Which of 12 crystals that contain bromine has an elastic constant C33 of 23 GPa, within 1 GPa? We answer this by calculating the elastic constant C33 of one candidate after another with PBE in GPAW 26.7.0. Earlier calculations provide the mean nearest-neighbour distance of each candidate, listed as follows.

```
candidate             mean nearest-neighbour distance (Å)
Cs3IBr2 (P-6m2)                                     3.750
CsK3I2Br2 (I4/mmm)                                  3.469
CsBaBr2Cl (P4/mmm)                                  3.346
CsSnBr2Cl (P4/mmm)                                  3.116
LiAgBrCl (P4/mmm)                                   2.797
Ti2PBr (P-6m2)                                      2.545
Cs2Cd2Br3Cl3 (P-6m2)                                2.952
KInBr2 (P-3m1)                                      3.351
Cs3Br2Cl (P-6m2)                                    3.629
Na3BrCl2 (P-6m2)                                    2.892
KAgBr2 (P-3m1)                                      3.050
Rb3I2Br (P-3m1)                                     3.641
```

Among crystals that contain bromine, a larger mean nearest-neighbour distance mostly goes with a lower elastic constant C33, according to earlier results. The search uses this trend.

The calculation begins with Cs2Cd2Br3Cl3 and yields 31 GPa. This is above the target, so a crystal with a larger mean nearest-neighbour distance is next: KAgBr2, with 3.050 Å. It gives 42 GPa. Against the rule of thumb, KAgBr2 leads away from the target, indicating that the mean nearest-neighbour distance alone does not decide the result. We continue the search. Being above the target, the result calls for a larger mean nearest-neighbour distance. The next candidate, CsSnBr2Cl at 3.116 Å, gives 48 GPa. With CsSnBr2Cl, the result departs further from the target, contrary to expectation. Factors other than the mean nearest-neighbour distance therefore matter, and we continue. To lower the result, we select CsBaBr2Cl, with a larger mean nearest-neighbour distance of 3.346 Å. Its value is 41 GPa. Since the result exceeds the target, the next candidate has a larger mean nearest-neighbour distance. This is Cs3Br2Cl (3.629 Å), which gives 23 GPa. This crystal meets the target, and no further candidates are examined.